## Searching crystals that contain niobium for a target density

We search 9 crystals that contain niobium for a density of 7.78 g/cm³ within 0.08 g/cm³, computing one candidate at a time with PET-OMAD-S in UPET.

The table gives the mean atomic mass, already known, for every candidate.

| candidate | mean atomic mass (u) |
|---|---|
| Zr2Nb2CN3 (P4mm) | 53 |
| TaNbC2 (P3m1) | 74 |
| TiNbRu2 (Pmma) | 86 |
| TiNb2N3 (P-6m2) | 46 |
| TaNb2P3 (Fdd2) | 77 |
| Nb3B2 (P4/mbm) | 60 |
| NbMo (P4/mmm) | 94 |
| Nb3Ga (Pm-3n) | 87 |
| Nb3Al2Mo3 (R32) | 78 |

Past results for crystals that contain niobium guide the search. In these crystals a higher mean atomic mass mostly means a higher density.

1. First you compute TaNb2P3 and get 8.19 g/cm³.
2. That is too high, so the next candidate has a lower mean atomic mass: TaNbC2, with 74 u. It gives 11.25 g/cm³.
3. The rule of thumb fails for TaNbC2, whose result lies further from the target. Other factors besides the mean atomic mass matter, and the search continues. To bring the value down, you take TiNb2N3, with a lower mean atomic mass (46 u), and obtain 7.42 g/cm³.
4. A straight line through the two latest results reaches the target at a mean atomic mass of about 49 u. The best match left is Zr2Nb2CN3 (53 u), and it yields 7.74 g/cm³.

Zr2Nb2CN3 yields 7.74 g/cm³ and meets the target. This takes four runs in total.